To find the share of Co replaced by Pt that brings the density of Ti3Co3Si2Ge (P-62m) to 10.38 g/cm³ (within 0.20 g/cm³), I ran a series of PET-OMat-S calculations in UPET. I can only run the calculations at 0, 33.3, 66.7 and 100 %, so the answer has to come from one of those settings.

At 66.7 % the first calculation gives 9.07 g/cm³. That is too low, and one run doesn't tell me which way to go, so I made a second run at 100 %. It gives 10.25 g/cm³. That is within the tolerance, so I stopped there.